## Search over pressure for a set density in WSiO5 (I4mm)

This brief seeks the pressure that brings the density of WSiO5 (I4mm) to 5.18 g/cm³ within 0.03 g/cm³, using PET-OMat-S in UPET. The choice of setting is confined to 0, 5, 10, 15 and 20 GPa.

Starting at 0 GPa gives 4.54 g/cm³. Current value: too low. As pressure raises the density, the search turns to 10 GPa, which returns 4.85 g/cm³. From the last two runs, a linear estimate places the target at roughly 20.6 GPa. The run at 20 GPa, the nearest setting, yields 5.16 g/cm³. This is within the tolerance, so the search ends.